Target: a shear modulus of 67.8 GPa, within 3.0 GPa, among 17 crystals that contain oxygen. Candidates are calculated one at a time with SevenNet-l3i5 in SevenNet.

Previously calculated formation energies of the candidates are as follows.

```
candidate,structure,formation energy (eV/atom)
Ca6SiSnO2,Fm-3m,-1.5458
Li4AlGa2InO8,C2,-2.1019
ZnGa2In2CuO8,Pm,-1.4736
GeSnO3,cubic perovskite,-0.9206
HfTi2SiO8,Pmmm,-2.9169
LaYScAlO6,R3,-3.3747
Au2AsPO8,C2,-0.9986
GdGaO3,R3c,-2.6247
NaSb3H2O9,P-1,-1.2386
ZrHfTiGeO8,I-4,-2.8925
LuTa2AlO8,P2,-3.0613
Li2BiSbO6,R3,-1.4350
TaNbO4F2,P4/mmm,-2.7642
Ba6SiGeO10,I-42m,-2.6705
Pd3Bi2O2,R-3m,-0.2442
Zn2Ga2O5,P6_3/mmc,-1.6293
ZrHfGe2O8,P-1,-2.4451
```

Earlier results for crystals that contain oxygen show that those with a higher formation energy mostly have a lower shear modulus. This guides the choice of candidates.

ZrHfTiGeO8 is calculated first: 40.8 GPa. Below target. LuTa2AlO8, whose formation energy is lower at -3.0613 eV/atom, gives 66.4 GPa. This is the crystal that was sought. The search ends.